For Ni6Pt2Si7Ge (Pm), we look for the biaxial strain in the (001) plane at which the volume per atom comes to 12.76 Å³, within 0.02 Å³. Each run is a calculation with r2SCAN in the unnamed code. Calculations are available only at the following settings: -3, -2, -1 and 0 %.

The first run, at 0 %, gives 12.90 Å³. The value so far is too high. Since stretching a crystal usually gives it more volume, the next setting should lie on the side this indicates, so we try −2 %. It gives 12.65 Å³. If we draw a straight line through the last two results, it meets the target near −1.1 %. We run at −1 %, the closest setting available, and obtain 12.77 Å³. This is within the tolerance of the target, so the search ends here.